The density of WSi2 (I4/mmm) should come to 9.827 g/cm³ (tolerance 0.010 g/cm³). The strain along [110] under uniaxial stress is varied, and each setting is calculated with PBEsol in GPAW 26.7.0. The available settings are -2, -1, 0, +1 and +2 %, and no others can be run.

Run 1, at +2 %, yields 9.760 g/cm³. So far the value is too low. Known from physics: stretching a crystal usually lowers its density. Next run uses +1 % and gives 9.833 g/cm³. Close enough to 9.827 g/cm³. Stopped after two runs. By interpolation, the 9.827 g/cm³ mark falls near +1.08 %.